This entry determines, by calculations with LDA in CP2K 2026.2, the biaxial strain in the (010) plane that brings the density of Sn5TeSe2S2 (Imm2) to 6.057 g/cm³ within 0.020 g/cm³. Calculations are available at the following settings only: -1.5, -0.75, 0, +0.75 and +1.5 %.

At -0.75 %, the starting point, the result is 6.175 g/cm³.
Given that stretching a crystal usually lowers its density, a value that is too high points towards +0.75 %. The run at that setting gives 6.003 g/cm³.
A linear estimate from the last two results places the target near +0.28 %. The closest setting that can be used is 0 %, which yields 6.094 g/cm³.
Settings 0 % and +0.75 %, which are neighbours, give results either side of 6.057 g/cm³, and neither lies within the tolerance, so no setting is found. The closest result is that of 0 %, namely 6.094 g/cm³. A straight-line estimate puts the target at about +0.30 %.

Table of runs, in order of execution:

| strain (%) | density (g/cm³) |
|---|---|
| -0.75 | 6.175 |
| 0.75 | 6.003 |
| 0 | 6.094 |